The question was at which share of In replaced by Al the formation energy of Ga3In5N8 (P-4) comes to -0.89 eV/atom, within 0.05 eV/atom. We answered it with MACE-MPA-0 calculations in MACE 0.3.16. The accessible settings are restricted to 0, 20, 60, 80 and 100 %.

The first run, at 0 %, gave -0.15 eV/atom.

Starting at the limit of the range, the first run gave too high a value. The remaining settings all lie on one side of it. Of these, 20 % comes next. Its run gives -0.32 eV/atom.

From the last two runs, a linear estimate puts the target at about 87 %. The run at the nearest setting, 80 %, yielded -0.90 eV/atom.

This meets the tolerance. In total, the search required three runs.